This entry records a search among 14 crystals that contain aluminium for one with a maximum zone-centre phonon frequency without LO shift of 749.39 cm⁻¹, to within 20.00 cm⁻¹. Candidates are calculated one after another using MACE-MPA-0 in MACE 0.3.16.

Earlier calculations provide the volume per atom for every candidate, as given in the following table.

```
candidate  structure  volume per atom (Å³)
Al4GaCuO8      F-43m                  9.73
AlPtW6          Pm-3                 15.67
LuAl2N3         Immm                 10.18
Cr2AlSi     P6_3/mmc                 12.42
AlInP2         P-4m2                 23.49
Al4SbAs3        Amm2                 24.73
ScAl3O6           Cm                  9.90
SrHfAl2O6     P4/mmm                 10.29
ZrAlMoN3        I4mm                 10.57
TaMn4Al8      I4/mmm                 14.04
AlGaHgO4         R3m                 11.82
Y4AlN5          C2/m                 13.63
ZnAl2P2I2         C2                 29.60
AlInPt6       P4/mmm                 15.90
```

Previous results for crystals that contain aluminium point to an opposing tendency, namely that a larger volume per atom mostly accompanies a lower maximum zone-centre phonon frequency without LO shift. This informs the choice.

1. The first calculation, for TaMn4Al8, yielded 352.93 cm⁻¹.
2. Too low. Following the rule of thumb, Al4GaCuO8 was chosen next for its smaller volume per atom of 9.73 Å³, and it gave 744.98 cm⁻¹.

The result matches the target of 749.39 cm⁻¹, so this is the crystal that was looked for. The search took two runs.